Among 13 crystals that contain boron, we look for one whose effective electron mass equals 0.43 mₑ within 0.03 mₑ. Quantum ESPRESSO calculates the effective electron mass at the rev-vdW-DF2 level for one candidate at a time. The following table gives the minimum direct gap of the candidates, taken from earlier calculations.

```
candidate         minimum direct gap (eV)
AlBCO (P3m1)                         1.74
Ga2B2AsN3 (Pmm2)                     1.48
BP (P-6m2)                           0.80
AlB5N6 (P-62m)                       3.77
B6PN5 (P-6m2)                        0.42
B2PN (Pmm2)                          1.57
AlB3AsN3 (Imm2)                      2.09
ScBN2 (Cm)                           1.13
AlB4N5 (Cm)                          2.74
Al2B4PN5 (Cm)                        1.41
AlBP2 (Pmm2)                         0.83
ScB7N8 (Cmm2)                        2.31
GaBP2 (P-6m2)                        0.96
```

Among crystals that contain boron, those with a larger minimum direct gap mostly have a larger effective electron mass, according to earlier results. We use this to choose the next candidate.

1. The search begins with B6PN5. Its effective electron mass comes out at 0.09 mₑ.
2. That is too low, so the next candidate has a larger minimum direct gap: Ga2B2AsN3, at 1.48 eV. It gives 0.55 mₑ.
3. A linear estimate places the target at about 1.20 eV in minimum direct gap, so we run ScBN2, whose minimum direct gap of 1.13 eV is nearest. The result is 0.82 mₑ.
4. Contrary to the guiding rule, ScBN2 lands further from the target. The minimum direct gap does not decide the outcome alone, and we go on. To bring the value down, we pick a crystal with a smaller minimum direct gap, BP at 0.80 eV. It gives 0.34 mₑ.
5. From the last two results, a linear estimate gives a minimum direct gap of about 0.86 eV. The closest candidate left is AlBP2 (0.83 eV), which gives 0.43 mₑ.

This crystal meets the target of 0.43 mₑ, so the search ends after five runs.